The aim of this search is to find the pressure at which the volume per atom of HfO2 (P4_2/nmc) reaches 11.22 Å³, within 0.02 Å³. Each setting is checked by a calculation with PBE in Quantum ESPRESSO. No runs can be made between the listed settings, which are 0, 2, 4 and 8 GPa.

The search begins at 0 GPa, where the calculation gives 11.34 Å³. The value obtained so far is too high. Because pressure lowers the volume per atom, the search moves to 2 GPa, which gives 11.21 Å³. With this, the target of 11.22 Å³ is met within the tolerance, and no further runs are needed.